The target was a gap between filled and empty levels of 1.77 eV, with a tolerance of 0.10 eV, and the candidates were 15 phosphorus-doped crystals. Each run used HSE06 in the unnamed code and covered a single candidate. The table below lists the change in volume per atom of each candidate, taken from earlier calculations.

```
candidate	crystal structure	defect	change in volume (%)
LuVO4	I4_1/amd	P-doped, cell of 36 atoms	3.494
ZnCd6Se3S4	R3m	P-doped, cell of 42 atoms	0.043
Ga4GeO8	C2/m	P-doped, cell of 39 atoms	2.381
AlAgO2	Pna2_1	P-doped, cell of 32 atoms	3.858
BaO	NiAs type	P-doped, cell of 48 atoms	3.092
GeO2	P4_12_12	P-doped, cell of 24 atoms	5.870
Mg2AsN3	Cmc2_1	P-doped, cell of 48 atoms	2.713
Ba3SnO	Pm-3m	P-doped, cell of 35 atoms	-1.777
ZnCu2GeSe4	I-42m	P-doped, cell of 32 atoms	-0.933
NbAlO4	C2/m	P-doped, cell of 48 atoms	2.497
Cu2GeSe2S	Cmc2_1	P-doped, cell of 36 atoms	-0.205
TiZnO3	R3c	P-doped, cell of 40 atoms	4.666
Ba2LaNbO6	C2/m	P-doped, cell of 40 atoms	3.415
Ga2TeSe2	I4_1md	P-doped, cell of 30 atoms	-0.517
ZrZnN2	P3m1	P-doped, cell of 36 atoms	2.706
```

Among phosphorus-doped crystals, earlier results showed that the gap between filled and empty levels was mostly larger where the change in volume per atom was larger. The search followed this trend. Starting with P-doped Cu2GeSe2S, we found a gap between filled and empty levels of 0.00 eV. The value lay below the target, so the search moved to a larger change in volume per atom. For P-doped BaO, with 3.092 %, the calculation gave 1.44 eV. Drawing a straight line through the last two results, we estimated that the target lay at a change in volume per atom of about 3.848 %. The closest remaining candidate was P-doped AlAgO2 (3.858 %), which gave 0.93 eV. Contrary to the rule of thumb, the value for P-doped AlAgO2 lay further from the target, which showed that change in volume per atom alone did not decide the outcome. We continued. Since the value was below the target, the search moved to a larger change in volume per atom with P-doped GeO2, at 5.870 %, which gave 2.73 eV. According to a straight line through the two latest points, the target corresponded to a change in volume per atom near 4.797 %. We chose P-doped TiZnO3, whose change in volume per atom of 4.666 % came closest, and obtained 1.78 eV. The result was within the tolerance of the target, which identified this crystal as the one sought.